One candidate at a time, SevenNet-l3i5+D3(BJ) calculations in SevenNet 0.13.0 give the transverse speed of sound of 12 crystals of space group R3, until one reaches 4.16 km/s within 0.08 km/s.

The candidates, with their known mean atomic mass:

| candidate | mean atomic mass (u) |
|---|---|
| Al3InO6 | 29.18 |
| Y2Al3GaIn2O12 | 37.51 |
| Y2AlGa3In2O12 | 41.78 |
| HfZn2SiO6 | 43.33 |
| HfZn2SnO6 | 52.40 |
| ScAl5N6 | 21.99 |
| Sc3InO6 | 34.57 |
| Mg2HfTiO6 | 37.10 |
| HfZn2PbO6 | 61.24 |
| Na2TaNbO6 | 41.58 |
| HfZn2GeO6 | 47.79 |
| La5AlO9 | 57.70 |

Earlier results for crystals of space group R3 show that those with a higher mean atomic mass mostly have a lower transverse speed of sound, which guides the choice.

The transverse speed of sound of ScAl5N6, the first candidate, comes out as 5.27 km/s.

This is too high, so a crystal with a higher mean atomic mass is next: Mg2HfTiO6, at 37.10 u. It gives 3.68 km/s.

The last two results, joined by a straight line, point to a mean atomic mass of about 32.54 u. The nearest candidate left is Sc3InO6 (34.57 u), which gives 3.87 km/s.

By a straight line through the two latest results, the target lies near a mean atomic mass of 30.71 u. Al3InO6, at 29.18 u, is nearest and gives 4.68 km/s.

After four runs, the search ends without a match. The results so far and the rule guiding the search place the wanted mean atomic mass between 29.18 u and 34.57 u, and no untried candidate falls in that range. The closest result was that of Sc3InO6, at 3.87 km/s.